### Finding the pressure that gives LaS (rock salt) a chosen mean nearest-neighbour distance

The aim is to find the pressure at which LaS (rock salt) has a mean nearest-neighbour distance of 2.888 Å, within 0.001 Å. The runs use PBEsol in the unnamed code. The possible settings are 0, 0.5, 1, 1.5 and 2 GPa. Values between them were not calculated.

The first run is made at 0 GPa. The result is 2.903 Å. The result so far was too high. Since pressure usually brings the atoms closer together, the next run used 1 GPa. It gave 2.892 Å. By a linear estimate, the target lies at about 1.36 GPa. The run is made at 1.5 GPa, the nearest possible setting. It yields 2.887 Å. The value is within the tolerance of the target, so the search stopped.

The runs are collected in the table below. They are listed in the order in which they were carried out.

| pressure (GPa) | mean nearest-neighbour distance (Å) |
|---|---|
| 0 | 2.903 |
| 1 | 2.892 |
| 1.5 | 2.887 |